Finding which of the 10 crystals of space group P4/mmm that contain copper has a transverse speed of sound of 3.4 km/s, within 0.1 km/s, meant calculating the candidates one after the other, which I did with PET-OMat-S in UPET.

The mean atomic mass was known beforehand for all candidates, and I have listed it in the table below.

| candidate | mean atomic mass (u) |
|---|---|
| NiCu2Pt | 95.2 |
| AlCu | 45.3 |
| Al4CoNiCu2 | 44.1 |
| Ta2Cu | 141.8 |
| Al4CuRu | 45.4 |
| Sc2Ga8Cu | 64.7 |
| Co2Cu2N | 51.8 |
| TiCuRu2 | 78.4 |
| Ga2Cu | 67.7 |
| TiAl5Cu | 35.2 |

Among crystals of space group P4/mmm that contain copper, a higher mean atomic mass has mostly gone with a lower transverse speed of sound in earlier results, which helped decide which candidate to try.

The first candidate was NiCu2Pt, with a transverse speed of sound of 2.2 km/s.

Being too low, the result pointed to a crystal with a lower mean atomic mass. That was Al4CoNiCu2, at 44.1 u, with a result of 3.2 km/s.

The value fell short, so I went on to TiAl5Cu, whose mean atomic mass of 35.2 u is lower. It came out at 3.4 km/s.

That makes this crystal the one being looked for, and the search stops here.